Among 13 crystals of space group P4/mmm, we search for a mean nearest-neighbour distance of 2.60 Å, with a tolerance of 0.03 Å. The mean nearest-neighbour distance is calculated for one candidate after another, with SevenNet-0 in SevenNet. Below is the known mean atomic mass for each candidate.

```
candidate	mean atomic mass (u)
Ba2RuSnO6	59.04
TiTaPb2O6	73.92
Sr3Hf2NbO9	57.12
In2SbP	95.59
Ba2TiNbO6	51.14
NbFeSn2O6	48.22
NbAlRu2	80.51
CdGeSe2	85.75
SrFeCO2	37.49
Al2AsP	39.96
Al5CoNi4	42.86
Sr2HfNbO6	54.26
MnAl2Ir	75.28
```

I used a trend from earlier results for crystals of space group P4/mmm. In these, a higher mean atomic mass mostly comes with a larger mean nearest-neighbour distance.

For In2SbP, the first candidate, we get 2.92 Å. The value is too high, so the next crystal needs a lower mean atomic mass. We try MnAl2Ir (75.28 u) and get 2.60 Å. That matches the target of 2.60 Å within the tolerance. The search ends with this crystal.